### Tuning the mean nearest-neighbour distance of NbN (NiAs type) by strain along [1-100] under uniaxial stress

I ask at which strain along [1-100] under uniaxial stress the mean nearest-neighbour distance of NbN (NiAs type) reaches 2.1945 Å, within 0.0001 Å, and answer it with PBEsol calculations in the unnamed code. For this question I am restricted to runs at -1.5, -0.75, 0, +0.75 and +1.5 %.

I start at 0 % and obtain 2.1941 Å. The value so far is too low. Since stretching a crystal usually moves its atoms apart, I move to +0.75 %, which gives 2.1942 Å. I keep going the same way, to +1.5 %, since the last step did not go far enough. It yields 2.1945 Å. This is within the tolerance, so I stop here.